### Finding a target maximum zone-centre phonon frequency without LO shift among crystals with the rutile structure

The goal is to find, among 10 crystals with the rutile structure, one with a maximum zone-centre phonon frequency without LO shift of 272.86 cm⁻¹ ± 20.00 cm⁻¹. Each candidate is calculated with PET-OMAD-S in UPET.

The volume per atom of each candidate is known from earlier calculations:

| candidate | volume per atom (Å³) |
|---|---|
| BeH2 | 5.568 |
| SnO2 | 12.180 |
| RhSe2 | 20.076 |
| SiO2 | 7.864 |
| RhO2 | 10.253 |
| NbO2 | 11.673 |
| RuO2 | 10.292 |
| RhS2 | 17.080 |
| ZnF2 | 11.627 |
| TiO2 | 10.316 |

The choice of candidate follows a trend seen in earlier results for crystals with the rutile structure: a larger volume per atom mostly comes with a lower maximum zone-centre phonon frequency without LO shift. Starting with SnO2, we obtain a maximum zone-centre phonon frequency without LO shift of 723.93 cm⁻¹. That is too high, so a crystal with a larger volume per atom comes next: RhS2, with a volume per atom of 17.080 Å³. It gives 447.53 cm⁻¹. Too high. The next candidate, RhSe2, has a larger volume per atom of 20.076 Å³ and gives 260.98 cm⁻¹. The search therefore ends here, with this crystal as the one sought.